Using PBE in VASP 6.6.1, I looked for the pressure at which the maximum zone-centre phonon frequency without LO shift of MgTe (wurtzite) equals 298.6 cm⁻¹ to within 2.0 cm⁻¹. Only the following settings could be computed: 0, 1.5, 3 and 6 GPa.

The first calculation, at 0 GPa, comes out at 254.8 cm⁻¹. Because I had started at an extreme setting and fallen short, there was only one direction left to go. I moved to 3 GPa and obtained 279.2 cm⁻¹.

The linear estimate from the last two runs is about 5.4 GPa. The nearest setting I can use is 6 GPa, which gives 299.6 cm⁻¹. This is within the tolerance, so the search is over.